Target: a band gap of 1.597 eV for ScZnInO4 (R3m), within 0.009 eV. Setting: biaxial strain in the (11-20) plane. Method: PBEsol in VASP 6.6.1. Calculations are available only at 0, +0.75, +1.5 and +2.25 %.

The first run, at 0 %, gives 1.770 eV. The search began at an end of the available settings. That result exceeds the target. The next candidate is +1.5 %, on the only side left. It yields 1.656 eV.

A straight line through the last two runs reaches the target at about +2.28 %. The nearest available setting is +2.25 %. It gives 1.598 eV. The result lies within the tolerance. The search ends after three runs.